Setting the density of Hf3N2O3 (Cmcm) by strain along [001] under uniaxial stress

The task is to determine the strain along [001] under uniaxial stress that brings the density of Hf3N2O3 (Cmcm) to 9.168 g/cm³ within 0.006 g/cm³. All runs use r2SCAN in VASP. The accessible settings are limited to 0, +0.75, +1.5 and +2.25 %.

Starting at +1.5 %, the calculation gives 9.132 g/cm³. Value so far: too low. Known behaviour: stretching a crystal usually lowers its density. Next setting: 0 %, result 9.206 g/cm³. By a linear estimate, the target lies at about +0.77 %. Running at the nearest available setting, +0.75 %, gives 9.169 g/cm³. The run at +0.75 % gives 9.169 g/cm³, which meets the target of 9.168 g/cm³. Total: three runs.

The runs are summarized below in the sequence in which they were carried out.

| strain (%) | density (g/cm³) |
|---|---|
| 1.5 | 9.132 |
| 0 | 9.206 |
| 0.75 | 9.169 |